# Tuning the density of BaCaHf2O6 (P4/mmm) by pressure

Aim: find the pressure at which BaCaHf2O6 (P4/mmm) has a density of 7.67 g/cm³ (tolerance 0.02 g/cm³). Method: PBEsol, run in ABINIT. Calculations are limited to the settings 0, 3, 6 and 9 GPa.

The first calculation, at 0 GPa, comes out at 7.53 g/cm³. 3 GPa next, because the value is too low and pressure raises the density. Result: 7.66 g/cm³. This is close enough to 7.67 g/cm³, so the search ends here, after two runs.